Here we look for a crystal with a band gap of 2.9 eV, within 0.2 eV, among 13 crystals of two elements. One candidate at a time is calculated with TASK using VASP. The structures used here were relaxed beforehand with a different method, HSE06. Before starting, here is the mean atomic mass of each candidate, which is already known.

```
candidate           mean atomic mass (u)
PbTe (NiAs type)                     167
InBr (Cmcm)                           97
MgS (wurtzite)                        28
InCl (Cmcm)                           75
HfO2 (P4_2/nmc)                       70
CdTe (wurtzite)                      120
InI (Cmcm)                           121
Mg3N2 (P6_3/mmc)                      20
AlN (zinc blende)                     20
CdP2 (Pna2_1)                         58
BeSe (zinc blende)                    44
MgTe (NiAs type)                      76
La2O3 (P-3m1)                         65
```

Here a trend helps: among crystals of two elements, a higher mean atomic mass mostly goes with a smaller band gap, according to earlier results. This guides which candidate to try next. The first candidate is La2O3, and its band gap comes out as 5.2 eV. Because the result is too high, we choose InI, whose mean atomic mass of 121 u is higher. Its result is 2.6 eV. A straight line through the last two results puts the target at a mean atomic mass of about 115 u. Among the crystals left, CdTe comes nearest (120 u), and it gives 2.0 eV. Here CdTe breaks the rule of thumb, since its result lies further from the target. This shows that mean atomic mass is not everything, so we keep searching. Because the result is too low, we choose MgTe, whose mean atomic mass of 76 u is lower. Its result is 2.6 eV. That falls short, so the next candidate is HfO2, with a lower mean atomic mass of 70 u. Its result is 6.1 eV. That is too high, so next is a crystal with a higher mean atomic mass: InCl, at 75 u. It gives 2.9 eV. This crystal matches the target, which ends the search after six runs.